The search concerns which of 15 crystals that contain lithium has a minimum direct gap of 4.517 eV to within 0.200 eV. Candidates are evaluated one by one using mBJ in VASP. Structural relaxation was performed separately, using PBEsol, before the properties were computed. For every candidate, the mean atomic mass is already available and is listed below.

\begin{tabular}{lrr}
\hline
candidate & structure & mean atomic mass (u) \\
\hline
Li8HfO6 & R-3 & 22.0 \\
NaLiTa2O6 & R3 & 48.8 \\
KLiTe & P4/nmm & 57.9 \\
Li2CuSb & F-43m & 49.8 \\
Li2VBiO6 & R3 & 37.0 \\
LiNbO3 & C2/m & 29.6 \\
LiInO2 & I4\_1/amd & 38.4 \\
NaLiZrMoO6 & R3 & 31.3 \\
Li3Bi & P6\_3/mmc & 57.4 \\
NaLiP2Se4 & Cm & 51.0 \\
LiLaTi2O6 & Amm2 & 33.8 \\
Li2TiF6 & P4\_2/mnm & 19.5 \\
Li2AlGaO4 & C2/m & 21.8 \\
LiBeAs & P4/nmm & 30.3 \\
LiTaO3 & R-3c & 47.2 \\
\hline
\end{tabular}

The choice of candidates is guided by earlier results for crystals that contain lithium, in which those with a higher mean atomic mass mostly show a smaller minimum direct gap. NaLiZrMoO6 is calculated first and gives 3.093 eV. Since this result is too low, a crystal with a lower mean atomic mass is selected next: Li8HfO6, with 22.0 u, which gives 7.410 eV. Linear estimation based on the last two results indicates a mean atomic mass of roughly 28.2 u. The candidate nearest to this, LiNbO3 at 29.6 u, results in 4.562 eV. The target of 4.517 eV is thus met by this crystal, and no further candidates were examined.